## Finding the strain along [100] under uniaxial stress that gives Ti2AlCu (P2_1/m) a chosen volume per atom

We want the strain along [100] under uniaxial stress that brings the volume per atom of Ti2AlCu (P2_1/m) to 15.20 Å³, to within 0.01 Å³. Calculations with r2SCAN in VASP 6.6.1 are used to find it. In this workflow the setting can take the values -2.4, -1.2, 0, +1.2 and +2.4 % and nothing in between.

Our first setting is +2.4 %. The result is 15.33 Å³. So far the result is too high, and stretching a crystal usually gives it more volume. The search therefore moves to 0 %, on the side that corrects this, and obtains 15.19 Å³. This meets the target within the tolerance, and the search is complete after two runs.